Matching a target density within crystals of space group R3m

Among 12 crystals of space group R3m, one with a density of 6.010 g/cm³ is sought. The tolerance is 0.200 g/cm³. Calculations use PBEsol in VASP 6.6.1 and cover one candidate per run.

The table lists the known mean atomic mass of each candidate.

| candidate | mean atomic mass (u) |
|---|---|
| InNO3 | 35.36 |
| Si3PbC4 | 42.44 |
| Nb3AlRu8 | 92.86 |
| CdRuP2 | 68.86 |
| SrAg3AuSb2 | 121.67 |
| AlGaHgO4 | 51.61 |
| Ga2Cd4AgIr | 111.15 |
| InAg2AuPd | 126.79 |
| GaIn6P7 | 69.68 |
| CdGeCO | 53.26 |
| Ni2MoSi3 | 49.60 |
| Zn4HgTe5 | 110.01 |

Among crystals of space group R3m, a higher mean atomic mass mostly goes with a higher density. Earlier results show this. The search uses it as a guide.

The first candidate is Zn4HgTe5. Its density comes out as 6.253 g/cm³. The last result is too high. A crystal with a lower mean atomic mass is next. This is Nb3AlRu8, with a mean atomic mass of 92.86 u. It gives 10.253 g/cm³. The step to Nb3AlRu8 went the wrong way. The mean atomic mass is therefore not the only factor. Since the value is too high, InNO3 follows. Its mean atomic mass of 35.36 u is lower. The calculation gives 3.634 g/cm³. Linear estimate: mean atomic mass of about 56.00 u. Nearest remaining candidate: CdGeCO, at 53.26 u. Result: 5.885 g/cm³. The condition is fulfilled by this crystal. No further candidates are examined.